Data on NbSO (single layer): biaxial strain in its plane and the resulting mean nearest-neighbour distance

Runs with PBEsol in Quantum ESPRESSO are used to find the biaxial strain in its plane at which NbSO (single layer) has a mean nearest-neighbour distance of 2.216 Å, to within 0.002 Å. Calculations are available only at the following settings: -2.4, -1.2, 0, +1.2 and +2.4 %.

The first setting tried is -2.4 %, and the value there is 2.185 Å. Because stretching a crystal usually moves its atoms apart, a value that is too low points the search towards 0 %, where the result is 2.205 Å.

Drawing a straight line through the last two results gives about +1.3 % for the target. The run is made at +1.2 %, the nearest available setting, and yields 2.216 Å. That is close enough to 2.216 Å, and no further runs are made. In total three runs were needed.